## Search over strain along a shortest lattice vector under uniaxial stress for a wanted band gap of Ga2SeS (single layer)

At which strain along a shortest lattice vector under uniaxial stress does the band gap of Ga2SeS (single layer) reach 2.09 eV within 0.01 eV? Determined by calculations with PBE in GPAW. Of all settings, only -1, 0, +1 and +2 % can be used for runs.

At 0 %: 2.02 eV. The value is too low, and the direction is not yet known. A second run at +1 % gives 1.93 eV.

A straight line through the last two results points to about -0.8 %. The nearest setting, -1 %, gives 2.09 eV. That matches 2.09 eV within tolerance, and the search stops here, after three runs.

Runs in chronological order:

```
strain (%)  band gap (eV)
0                    2.02
1                    1.93
-1                   2.09
```